## Solving for the biaxial strain in the (100) plane at which Zr2TaNbSi4 (P2/m) reaches a target strain normal to the plane

At which biaxial strain in the (100) plane does the strain normal to the plane of Zr2TaNbSi4 (P2/m) come to -1.7 %, within 0.3 %? We answer this with PET-OMAD-S calculations in UPET. We can run the calculation at -2, -1, +1 and +2 %, and at no other setting.

At -2 %, the first run yields 2.9 %. The value so far is too high. We know that a crystal that is stretched in a plane usually gets thinner across it. The next setting is therefore -1 %. It gives 1.5 %. Draw a straight line through the last two points. It meets the target near +1.3 %. At +1 %, the closest setting, we get -1.5 %. This is within the tolerance. The search ends.